I need the biaxial strain in the (0001) plane at which MgCuO2 (P-6m2) has a density of 4.627 g/cm³, with a tolerance of 0.010 g/cm³. To find it I ran PBEsol+U calculations in the unnamed plane-wave code at several settings. My runs are limited to -1, 0, +1 and +2 %.

A first calculation at 0 % yields 4.561 g/cm³. The value so far is too low. Since stretching a crystal usually lowers its density, I moved to −1 %, which gave 4.628 g/cm³. The result is within tolerance of the target, so no further runs are needed. Total: two runs. For exactly 4.627 g/cm³, interpolation between the runs gives roughly −0.99 %.